Crystals of space group P3m1: selection by net spin moment per atom

Using LDA (VWN) in FLEUR MaX-R8.1, the net spin moment per atom is calculated for candidates from a set of 11 crystals of space group P3m1, one after another, until one reaches 0.106 μB within 0.007 μB. The crystal structures were relaxed beforehand with a different method, PBE+D3(BJ).

From earlier calculations, the density of states near the Fermi level is known for every candidate. The values are shown below.

| candidate | DOS within 0.2 eV of the Fermi level (states/eV per atom) |
|---|---|
| VMoTe3S | 0.583 |
| NbVTeS3 | 0.728 |
| VAsBr | 1.058 |
| VSnSe2S2 | 0.391 |
| NbReSe3S | 0.731 |
| V2Se3S | 0.792 |
| TaReSe2S2 | 0.730 |
| Re2TeSe3 | 0.847 |
| VWSe3S | 0.410 |
| Re2TeS3 | 0.798 |
| TiVSeS3 | 0.605 |

For crystals of space group P3m1, earlier results show a general trend: where the density of states near the Fermi level is higher, the net spin moment per atom is mostly smaller. This trend guides the choice.

For the first candidate, TaReSe2S2, the calculated net spin moment per atom is 0.000 μB.

This is too low, so the next candidate should have a lower density of states near the Fermi level: VWSe3S, with 0.410 states/eV per atom. It gives 0.104 μB.

This is close enough to the target of 0.106 μB, and the search among the crystals ends here.